Search among crystals with the hcp structure for a given c-axis thermal expansion coefficient at 300 K

The question is which of 12 crystals with the hcp structure reaches a c-axis thermal expansion coefficient at 300 K of 13.5 ×10⁻⁶/K, with a tolerance of 1.0 ×10⁻⁶/K. Candidates are calculated individually with PET-OMAD-S in UPET.

For each candidate, the bulk modulus from earlier calculations is given below.

| candidate | bulk modulus (GPa) |
|---|---|
| Be | 119.5 |
| Os | 384.0 |
| Lu | 47.5 |
| Re | 331.1 |
| Pb | 39.6 |
| Ru | 325.7 |
| Ag | 114.8 |
| Sr | 11.7 |
| Ir | 361.2 |
| Na | 8.0 |
| Tc | 276.0 |
| Mg | 35.5 |

The candidates are crystals with the hcp structure. For such crystals with the hcp structure, earlier results link a higher bulk modulus with a smaller c-axis thermal expansion coefficient at 300 K in most cases. The choice relies on this link. The search starts with Be, which gives 10.6 ×10⁻⁶/K. Since the value is below the target, a crystal with a lower bulk modulus is chosen next. This is Ag (114.8 GPa), which gives -47.1 ×10⁻⁶/K. The rule of thumb fails for Ag, whose result lies further from the target. The bulk modulus is thus not decisive on its own, and further candidates are calculated. Since the value is below the target, a crystal with a lower bulk modulus is chosen next. This is Na (8.0 GPa), which gives 49.7 ×10⁻⁶/K. Joining the two most recent results by a straight line indicates a bulk modulus of about 47.9 GPa. Among those left, Lu (47.5 GPa) lies nearest and gives 13.1 ×10⁻⁶/K. With this result the target of 13.5 ×10⁻⁶/K is met, and the search stops after four runs.